Calculations with LDA in GPAW are used to find out at which strain along [010] under uniaxial stress the transverse strain of MgZnF4 (Cmmm) equals −0.325 %, to within 0.030 %. The set of settings for which runs can be carried out is fixed to -1.6, -0.8, +0.8 and +1.6 %.

The search starts at +0.8 %, where the result is −0.161 %.
The current result is too high. Since a crystal that is stretched in one direction usually shrinks across it, the next setting is chosen on the side that corrects this, which is +1.6 %. It gives −0.315 %.
With this result inside the tolerance, the workflow stops, having used two runs in total.